Search over pressure for a set Fermi velocity of AlCu2Ag (F-43m)

The question is which pressure brings the Fermi velocity of AlCu2Ag (F-43m) to 12.41 ×10⁵ m/s, within 0.01 ×10⁵ m/s. Calculations with PBE in FLEUR answer it. The set of possible settings is limited to 0, 1.5, 3 and 6 GPa.

The first run, at 6 GPa, gives 12.46 ×10⁵ m/s. The first setting lay at the edge of the range. The resulting value was too high. The search could only continue in one direction. It continued with 1.5 GPa. The value there is 12.37 ×10⁵ m/s.

A straight line through the last two results points to roughly 3.5 GPa. The next run uses 3 GPa, the nearest setting. It yields 12.41 ×10⁵ m/s. This is close enough to 12.41 ×10⁵ m/s. The search is complete.

Run log, in order of execution:

```
pressure (GPa)  mean Fermi velocity (×10⁵ m/s)
6                                        12.46
1.5                                      12.37
3                                        12.41
```